Matching a wanted maximum zone-centre phonon frequency without LO shift within a set of crystals that contain titanium

Which of 8 crystals that contain titanium has a maximum zone-centre phonon frequency without LO shift of 266.49 cm⁻¹, within 20.00 cm⁻¹? The maximum zone-centre phonon frequency without LO shift is calculated for one candidate at a time, with WC in GPAW 26.7.0.

All candidates have a known mean atomic mass. The table gives these values.

| candidate | structure | mean atomic mass (u) |
|---|---|---|
| TiInAu | half-Heusler | 119.9 |
| TiSiO4 | Cmmm | 23.3 |
| TiGeO3 | cubic perovskite | 33.7 |
| MgTiO3 | cubic perovskite | 24.0 |
| TiIn | P4/mmm | 81.3 |
| TiN | rock salt | 30.9 |
| TiSiO4 | F-43m | 23.3 |
| TiGa | P4/mmm | 58.8 |

For crystals that contain titanium, earlier results link the mean atomic mass and the maximum zone-centre phonon frequency without LO shift. A higher mean atomic mass mostly means a lower maximum zone-centre phonon frequency without LO shift. The choice of candidates follows this rule.

We start with TiInAu, which gives 201.62 cm⁻¹.

The result is below the target. The next choice is TiIn, with a lower mean atomic mass of 81.3 u. It gives 241.98 cm⁻¹.

The last two results, on a straight line, put the target near 57.9 u in mean atomic mass. The nearest remaining candidate, TiGa (58.8 u), gives 268.99 cm⁻¹.

This matches the target of 266.49 cm⁻¹. The search stops with this crystal.